The question is which of 15 crystals that contain tungsten has a maximum zone-centre phonon frequency without LO shift of 1099.2 cm⁻¹, within 30.0 cm⁻¹. The maximum zone-centre phonon frequency without LO shift is calculated for one candidate at a time with PET-OMAD-S+D3(BJ) in UPET 0.3.1. Each candidate's mean atomic mass is known beforehand and shown below.

| candidate | mean atomic mass (u) |
|---|---|
| W2MoSi6 (C222) | 70 |
| WPBr (R3m) | 98 |
| W2Mo2SeS7 (Pm) | 72 |
| WSiO5 (I4mm) | 42 |
| WMoTe2S2 (Cm) | 100 |
| WMoTeSe3 (Pmn2_1) | 107 |
| WSnO5 (Pm) | 55 |
| WMo2Si6 (C222) | 60 |
| W2Mo2TeSe7 (Pm) | 103 |
| WMoSe4 (Pmmn) | 99 |
| CaWO4 (I4_1/a) | 48 |
| NaInW2O8 (P2) | 53 |
| HfWO5 (I4mm) | 63 |
| WMo3S8 (Imm2) | 61 |
| WS2 (P6_3/mmc) | 83 |

In crystals that contain tungsten, the mean atomic mass and maximum zone-centre phonon frequency without LO shift have tended to move in opposite directions in earlier results: a higher mean atomic mass mostly means a lower maximum zone-centre phonon frequency without LO shift. That guides the search.

The first candidate, W2Mo2SeS7, gives 453.8 cm⁻¹.

That is too low, so the next candidate should have a lower mean atomic mass: WSiO5, with 42 u. It gives 1094.0 cm⁻¹.

So this is the one, and the search ends after two runs.